The question is at what share of Zr replaced by Hf the volume per atom of Zr3TiO8 (I-42m) reaches 11.18 Å³, to within 0.03 Å³. It is answered by calculations with PBE in CP2K. We can run at 0, 33.3, 66.7 and 100 % and at no other settings.

Starting at 0 %, the result is 11.38 Å³. As the opening run used the end-most setting and the result was too high, the search can only go one way from here. 66.7 % gave 11.10 Å³.

The last two runs, joined by a straight line, point to roughly 48 %. Running at 33.3 %, the nearest available, gives 11.23 Å³. Neither 33.3 % nor 66.7 % is close enough, although 11.18 Å³ lies between their results and no setting exists in between. The nearer of the two is 33.3 %, at 11.23 Å³. A linear estimate gives roughly 46 % for the target.